# Finding the share of Pb replaced by Pd that gives LaPb3 (Cu3Au type) a chosen volume per atom

At which share of Pb replaced by Pd does the volume per atom of LaPb3 (Cu3Au type) reach 29.4 Å³, within 0.6 Å³? This section answers the question with PBEsol calculations in VASP. The set of allowed settings is limited to 0, 33.3, 66.7 and 100 %.

The first run, at 33.3 %, gives 25.1 Å³.
The value is below the target. With only one run, the direction is not yet known, so we try 100 % next, which gives 17.9 Å³.
The last step went the wrong way. So the next run is on the other side, at 0 %, and gives 29.1 Å³.
That is close enough to 29.4 Å³, and no further runs are needed.